This entry follows a search among 8 crystals of two elements for a minimum optical phonon frequency of 67 cm⁻¹, to within 4 cm⁻¹. Each candidate was calculated in turn with LDA in VASP.

Earlier calculations give the following values of volume per atom for the candidates.

| candidate | structure | volume per atom (Å³) |
|---|---|---|
| Ga2S3 | Imm2 | 20.4 |
| Ag3Hg | Cu3Au type | 17.0 |
| CuO | P4_2/mmc | 10.3 |
| Pd3Ir | P-3m1 | 14.1 |
| Ag3Bi | Cu3Au type | 19.0 |
| RhSn | NiAs type | 18.4 |
| Na3Pb2 | Cmmm | 28.6 |
| SiGe5 | P-3m1 | 22.1 |

For crystals of two elements, previous calculations suggest a simple rule: where the volume per atom is larger, the minimum optical phonon frequency is mostly lower. The next candidate is picked accordingly. The first candidate is RhSn, whose minimum optical phonon frequency comes out at 150 cm⁻¹. Above the target, so the search turns to a larger volume per atom. For Na3Pb2, with a volume per atom of 28.6 Å³, the result is 42 cm⁻¹. Below the target, so the search turns to a smaller volume per atom. For SiGe5, with a volume per atom of 22.1 Å³, the result is 40 cm⁻¹. Here SiGe5 moved the result away from the target, against expectation from the rule of thumb. The volume per atom alone does not settle it, and we go on. Since the value is too low, the next candidate should have a smaller volume per atom. That is Ag3Bi, at 19.0 Å³, and it yields 69 cm⁻¹. That settles it: Ag3Bi gives 69 cm⁻¹, close enough to 67 cm⁻¹, after four runs.